Using PBEsol in VASP 6.6.1, we calculate the volume per atom of Sc2GaInO6 (P-6m2) at several settings of the pressure, looking for the one that gives 11.93 Å³ within 0.02 Å³. Runs are available at 0, 1.5, 3 and 6 GPa and at no other settings.

Starting at 6 GPa, the calculation returns 11.59 Å³. Our current value is too low. Because pressure lowers the volume per atom, the next run uses 3 GPa, and the result is 11.77 Å³. Drawing a straight line through the last two results, we expect the target near 0.3 GPa. We run at 0 GPa, the closest setting we can use, and get 11.97 Å³. The runs at 0 GPa and 3 GPa fall on either side of the target. We therefore try 1.5 GPa, which lies between them, and get 11.87 Å³. The search ends without a match. The settings 0 GPa and 1.5 GPa sit next to each other, and the target of 11.93 Å³ falls between their results, yet both miss the tolerance. Of the two, 0 GPa comes closest with 11.97 Å³. If we draw a straight line between the two results, it meets the target at roughly 0.6 GPa.